The aim is to find the share of As replaced by P that brings the mean nearest-neighbour distance of ZnSnAs2 (I-42d) to 2.44 Å, within a tolerance of 0.01 Å. The calculations are carried out with PBEsol in the unnamed plane-wave code. It should be recorded that runs were possible at 0, 25, 50, 75 and 100 % and at no other settings.

At 50 %, the result was 2.42 Å. As the value is too low and the direction is not yet known, a second point was calculated at 25 %. The result was 2.44 Å. This result falls within the accepted tolerance around the target of 2.44 Å. No further setting was tested.